The goal is a strain normal to the plane of -0.196 % for GaBAsN (P-6m2), give or take 0.030 %. The question is what biaxial strain in the (0001) plane gets there. We use rev-vdW-DF2 calculations in Quantum ESPRESSO 7.5 to find out. Runs were possible at a fixed set of settings only. These were -1, -0.5, +0.5 and +1 %.

At +1 %, the calculation gives -0.255 %.

It is known that a crystal that is stretched in a plane usually gets thinner across it. With the value too low, the search turns to +0.5 %. The result there is -0.128 %.

Between +0.5 % and +1 % there are no other settings to try. Their results fall on either side of -0.196 %, but neither is close enough. The nearer one is +1 %, which gives -0.255 %. A straight line between the two results crosses the target at about +0.77 %.